For TiCo4W (F-43m), the biaxial strain in the (111) plane giving a maximum atomic spin moment of 0.594 μB (within 0.010 μB) is determined by a series of PBE runs in VASP 6.6.1. No settings other than 0, +0.75, +1.5 and +2.25 % were considered in the runs.

The search is started at 0 %, which gives 0.413 μB.
A value that is too low was obtained in the first run, which used the extreme setting. Only one side is therefore left, and +0.75 % is run next, giving 0.496 μB.
From the last two runs, a straight line suggests about +1.64 %. The closest setting available is +1.5 %, which yields 0.597 μB.
The target of 0.594 μB is met within the tolerance, and the search is stopped.